Calculations with r2SCAN+rVV10 in VASP 6.6.1, performed for one candidate at a time, were used to find which of 11 films that contain aluminium has an ionisation energy of 6.036 eV, within 0.080 eV. Structural relaxation had been carried out beforehand with PBE. For each candidate, the table below lists the band gap from earlier calculations.

| candidate | crystal structure | film | band gap (eV) |
|---|---|---|---|
| Al3GaSb3As(11-20) | R3m | 8.6 Å | 1.04 |
| AlGa2N3(11-20) | P3m1 | 9.5 Å | 2.10 |
| GaAlN2(11-20) | P3m1 | 6.3 Å | 2.54 |
| AlHO2(110) | Pnma | 6.9 Å | 3.73 |
| AlN(10-10) | P6_3/mmc | 14.3 Å | 2.14 |
| Lu2Sc4Al3N9(10-10) | – | 8 Å, Lu at the surface | 0.68 |
| Al5Ga3In2N10(11-20) | – | 8 Å, In at the surface | 1.56 |
| ZnAlInS4(11-20) | R3m | 9.9 Å | 1.69 |
| AlGaAsN(11-20) | R3m | 5.3 Å | 0.83 |
| Al2O3(0001) | R-3c | 13.1 Å | 5.48 |
| AlNO4(100) | I-4 | 9.2 Å | 3.13 |

The choice of the next candidate was based on earlier results for films that contain aluminium, in which a larger band gap mostly accompanies a higher ionisation energy.

For AlGa2N3(11-20), the first candidate, the calculated ionisation energy is 5.948 eV. Being too low, the value calls for a larger band gap. For GaAlN2(11-20), with 2.54 eV, the result is 6.096 eV. The search among crystals stopped here, with the sought crystal identified after two runs.